The search covers 11 crystals of three elements and seeks a mean nearest-neighbour distance of 1.9788 Å, within 0.0300 Å. The mean nearest-neighbour distance of each candidate is calculated separately with PBEsol in VASP 6.6.1.

The following table gives the known mean atomic mass of every candidate.

```json
[
  {"candidate": "CdPbAs2", "structure": "Aem2", "mean atomic mass (u)": 117.36},
  {"candidate": "HfTiH4", "structure": "P4/mmm", "mean atomic mass (u)": 38.40},
  {"candidate": "LiAlSe2", "structure": "Pna2_1", "mean atomic mass (u)": 47.97},
  {"candidate": "Fe6PbBi", "structure": "P-6m2", "mean atomic mass (u)": 93.91},
  {"candidate": "BiCl2F", "structure": "P4/mmm", "mean atomic mass (u)": 74.72},
  {"candidate": "HfTiO4", "structure": "P-4m2", "mean atomic mass (u)": 48.39},
  {"candidate": "AlInPt", "structure": "half-Heusler", "mean atomic mass (u)": 112.29},
  {"candidate": "SnSiO3", "structure": "R3m", "mean atomic mass (u)": 38.96},
  {"candidate": "Cs3LuBr6", "structure": "Fm-3m", "mean atomic mass (u)": 105.31},
  {"candidate": "VRh2Sn", "structure": "I4/mmm", "mean atomic mass (u)": 93.87},
  {"candidate": "SrZn2As2", "structure": "P4/nmm", "mean atomic mass (u)": 73.64}
]
```

Earlier results for crystals of three elements show that those with a higher mean atomic mass mostly have a larger mean nearest-neighbour distance. This guides the choice of candidates.

1. The search starts with Cs3LuBr6, whose mean nearest-neighbour distance comes out as 3.0859 Å.
2. The result lies above the target. The search therefore moves to HfTiH4, whose mean atomic mass is lower at 38.40 u, and obtains 1.9433 Å.
3. A straight line through the previous two results reaches the target at a mean atomic mass of about 40.48 u. Calculating SnSiO3, the closest remaining candidate at 38.96 u, gives 1.9331 Å.
4. Against the rule of thumb, the result for SnSiO3 lies further from the target. The mean atomic mass alone does not determine the outcome, so the search proceeds. To raise the value, the next candidate is HfTiO4, with a higher mean atomic mass of 48.39 u. Its result is 1.9773 Å.

This is the crystal that was looked for, and the search ends.